This section seeks, among 9 crystals that contain magnesium, one whose maximum atomic spin moment is 6.7 μB within 0.2 μB. Each candidate is calculated in turn with PBE+U in VASP.

Values of the volume per atom, known from earlier calculations, are collected below for all candidates.

| candidate | structure | volume per atom (Å³) |
|---|---|---|
| MgVSb2O6 | R3 | 13.33 |
| MgVNiO4 | Cmcm | 11.60 |
| SrEuMg5Si3 | P4mm | 23.91 |
| MgCo3Ge2O8 | P-3m1 | 11.45 |
| Gd3Mg8Zn6Cu | P-62m | 20.50 |
| Mg2Ta2Mn2O9 | P-3c1 | 11.64 |
| Sr9Gd2Mg2Si10 | C2/m | 26.85 |
| Mg2Zn2CoO5 | R-3m | 9.89 |
| Rb3MgFe2F9 | P6_3/mmc | 15.34 |

Within crystals that contain magnesium, earlier results show that the maximum atomic spin moment is mostly larger where the volume per atom is larger. This tendency guides the selection. A first calculation for Sr9Gd2Mg2Si10 yields 7.1 μB. To bring the value down, the next candidate is SrEuMg5Si3, whose volume per atom is smaller at 23.91 Å³. The result is 6.7 μB. The tolerance is satisfied, which identifies this crystal as the one the search was looking for.